The question is which of 8 crystals of three elements has a formation energy of -0.6368 eV/atom to within 0.0800 eV/atom. The formation energy is obtained candidate by candidate from PBEsol calculations in VASP 6.6.1. The mean atomic mass is already known for every candidate and is listed below:

\begin{tabular}{lr}
\hline
candidate & mean atomic mass (u) \\
\hline
CoCu4Ag (R-3m) & 70.16 \\
Ru3WO8 (C2/m) & 51.25 \\
MgCr2O4 (spinel) & 27.47 \\
W3Mo2N5 (Amm2) & 81.35 \\
NbGa2W5 (P-4m2) & 143.94 \\
CdCu2O3 (P3m1) & 47.92 \\
Ni3SiGe (Cmcm) & 55.36 \\
NbBC2 (P6\_3mc) & 31.93 \\
\hline
\end{tabular}

Within crystals of three elements, those with a higher mean atomic mass have in earlier results mostly shown a higher formation energy, so the mean atomic mass serves as a guide when choosing among the candidates.

Beginning with W3Mo2N5, we find a formation energy of -0.4057 eV/atom.

Since the result is above the target, we turn to a crystal with a lower mean atomic mass, namely Ni3SiGe (55.36 u). It gives -0.4235 eV/atom.

The value is too high. A lower mean atomic mass should help, so we take CdCu2O3, whose mean atomic mass is 47.92 u, and obtain -0.5977 eV/atom.

This is the crystal we were looking for, so the search ends here after three runs.